We ask at which biaxial strain in the (11-20) plane the strain normal to the plane of MgZnCdO3 (P-3m1) reaches −0.801 %, within 0.200 %, and answer with PBEsol calculations in VASP. We treat the settings as a discrete list: -2, -1, +1 and +2 %. A run at any value outside this list is not possible.

At −1 %, our first run yields 0.930 %. The last value is too high, and a crystal that is stretched in a plane usually gets thinner across it. So we step to +1 %, where the calculation returns −0.859 %.

We are now within the tolerance, so no further run is needed. The search takes two runs in total. Between the runs, an interpolation places exactly −0.801 % at about +0.94 %.